Target formation energy search across crystals that contain silicon

We go through 10 crystals that contain silicon one at a time, computing the formation energy with PBE+U in VASP 6.6.1, until one lands within 0.10 eV/atom of -2.67 eV/atom. The mean atomic mass is already known for every candidate:

| candidate | structure | mean atomic mass (u) |
|---|---|---|
| Gd3SiGe | Cmmm | 114.5 |
| EuCu8Si4 | I4/m | 59.4 |
| La3V5SiO14 | P1 | 40.2 |
| Rb2FeSi2O6 | C222_1 | 34.4 |
| LiCrSi2O6 | C2/c | 21.1 |
| BaEuSi4 | Pnma | 66.9 |
| CsNiSiO4 | P31c | 40.5 |
| LaCoSi2O7 | Cmme | 33.3 |
| Ca2EuAl3Si3 | P6_3/mmc | 44.1 |
| SrNi3Si4O12 | C2 | 28.4 |

Earlier results for crystals that contain silicon show that those with a higher mean atomic mass mostly have a higher formation energy. This guides the choice of candidates.

We begin the search at LaCoSi2O7, which yields -2.90 eV/atom. We need a higher value and turn to CsNiSiO4, with a higher mean atomic mass of 40.5 u. It returns -2.14 eV/atom. The linear estimate from the last two results points to a mean atomic mass near 35.5 u. The closest remaining candidate is Rb2FeSi2O6, at 34.4 u. Result: -2.67 eV/atom. That settles it. This crystal is the one sought, found after three runs.